# Finding the biaxial strain in the (100) plane that gives WSeS (Cm) a chosen band gap

At which biaxial strain in the (100) plane does WSeS (Cm) have a band gap of 0.789 eV, within 0.004 eV? Calculations with PBE+D3(BJ) in VASP 6.6.1 provide the answer. Runs exist for -1.6, -0.8, 0, +0.8 and +1.6 % and for no other settings, so the question has to be answered on this grid.

The search begins at 0 %, where the value is 0.808 eV.
The result is too high, but from one point we cannot yet see the direction. A second run at -0.8 % gives 0.831 eV.
From a straight line through the two latest points, the target should lie near +0.66 %. The closest setting available, +0.8 %, yields 0.788 eV.
The result therefore meets the target of 0.789 eV within the tolerance, and we end the search.